## A target Debye temperature among crystals that contain zirconium

The target is a Debye temperature of 489.08 K, within 20.00 K, and the candidates are 16 crystals that contain zirconium. Calculations with PBEsol in the unnamed plane-wave code are run for one of them at a time.

Earlier calculations give the volume per atom of each candidate, as listed below.

```
candidate	volume per atom (Å³)
ZrTa3C4 (Pm-3m)	11.312
ZrTaNbRu3 (P4mm)	15.980
ZrTiGe (Cmcm)	17.864
ZrHfTiN3 (I4mm)	10.965
Li5Zr2 (R-3m)	19.187
ZrSn2N4 (R3m)	13.338
Ce2ZrS6 (P-3m1)	21.484
ZrTi2Zn3N6 (P31m)	10.986
ScZrN2 (R-3m)	11.455
ZrNb3N4 (P-6m2)	10.729
ZrTaV4 (F-43m)	15.230
ZrNb2VN4 (P3m1)	10.239
ZrTi3N2 (Amm2)	12.953
Zr3Ta5N8 (Amm2)	10.874
BaSrZrTiO6 (F-43m)	13.194
ZrHfGe2O8 (I-4m2)	11.666
```

Among crystals that contain zirconium, a larger volume per atom has mostly gone with a lower Debye temperature in earlier results. We use this to decide which candidate to try.

For ZrTaV4, the first candidate, the Debye temperature is 189.43 K.

Since the value is too low, we pick a candidate with a smaller volume per atom. That is ZrNb2VN4, at 10.239 Å³, which yields 732.90 K.

From a linear estimate based on the last two results, the target lies at a volume per atom of about 12.478 Å³. The nearest remaining candidate, ZrTi3N2 with 12.953 Å³, gives 647.30 K.

Too high. The next candidate, ZrSn2N4, has a larger volume per atom of 13.338 Å³ and gives 487.25 K.

The search is complete after four runs, since this crystal meets the requirement.